Finding the biaxial strain in the (001) plane that gives SnPbSeS (Pm) a chosen minimum direct gap

The aim is to set the biaxial strain in the (001) plane so that SnPbSeS (Pm) reaches a minimum direct gap of 0.84 eV, to within 0.01 eV. Calculations with G0W0@PBE in VASP are used for this. The structures were relaxed beforehand with rev-vdW-DF2. The available settings are -3, -2, -1 and 0 %. No others can be run.

A first calculation at 0 % gives 1.07 eV. The first setting was the outermost one available. Its value was too high. So the remaining choices all lie on one side. We try −2 % next and obtain 0.94 eV.

A linear estimate from the last two points puts the target near −3.5 %. We run at −3 %, the closest setting on offer, and get 0.84 eV. The target is met, so the search finishes.